Calculations with PBE, run in GPAW 26.7.0, are used to locate the strain along [001] under uniaxial stress at which the band gap of ZrHfO4 (Pmmn) comes to 4.14 eV, with a tolerance of 0.01 eV. Calculations are available at -0.8, 0, +0.8 and +1.6 % and at no other settings.

The first run, at 0 %, gives 4.20 eV. With only one value, and that one above the target, the direction of the next step is not yet known. A run at +1.6 % is therefore added, giving 4.24 eV.

Having gone in the wrong direction, the search continues on the opposite side at -0.8 %, where the result is 4.14 eV. That is close enough to the target of 4.14 eV, so no further run is needed.

The complete sequence of runs, as carried out, is summarised in the following table.

```
strain (%)	band gap (eV)
0	4.20
1.6	4.24
-0.8	4.14
```